We want to find the pressure at which the band gap of NaLiBrCl (R3m) reaches 4.547 eV, within 0.008 eV. To answer this, we run PBE calculations in VASP. The settings open to us are limited to 0, 0.5, 1 and 1.5 GPa, so only these can be considered.

We start with 0 GPa and obtain 4.488 eV. Since the first run sat at an extreme setting and gave too low a value, only one direction is left to search. The next run used 1 GPa. It gave 4.604 eV.

A linear estimate from the last two runs points to about 0.51 GPa. The nearest setting we can use is 0.5 GPa, and it gives 4.549 eV. The result is within the tolerance of the target value, so no further runs are needed. In total the search took three runs.